The aim is to find the biaxial strain in the (10-10) plane at which Mg3Cd3Te5Se (P3m1) has a band gap of 0.33 eV, to within 0.01 eV. I use PBEsol in CP2K. Structures had been relaxed with r2SCAN prior to these runs. I can run calculations only at the following settings: 0, +1.2, +2.4 and +3.6 %.

I start at 0 % and obtain 0.63 eV. My first run used the setting at one end of the range, and its result came out too high. That leaves only settings on one side, so I ran +1.2 % next, which gives 0.52 eV. The linear estimate from the last two runs is about +3.3 %. I run the closest setting, +3.6 %, and get 0.34 eV. The value is close enough to 0.33 eV, so I end the search after three runs.